This section searches 9 crystals that contain gallium for one with a band gap of 6.3 eV. A deviation of 0.2 eV is allowed. Each candidate is calculated separately with r2SCAN0 in VASP. The crystal structures had been relaxed with PBEsol before these calculations.

Each candidate has a known mean atomic mass. These values are given below.

```
candidate           mean atomic mass (u)
Ga3SbAsP (P3m1)                       73
Ga2InAs3 (P3m1)                       80
GaIn3N4 (P-43m)                       59
AlGa2As3 (P-4m2)                      65
Ga2AgAuS4 (P222_1)                    72
Sc2AlGaO6 (P-6m2)                     28
YSc4GaN6 (P4mm)                       35
GaAlN2 (P3m1)                         31
ScAl6GaN8 (P1)                        24
```

We use a trend to guide the search. For crystals that contain gallium, earlier results link a higher mean atomic mass to a smaller band gap in most cases. I started with GaIn3N4. The calculation gives 1.9 eV. Since the value is too low, the search moves to a lower mean atomic mass. The next candidate is ScAl6GaN8, with 24 u. It gives 6.1 eV. The target of 6.3 eV is met within the tolerance. The search over crystals took two runs.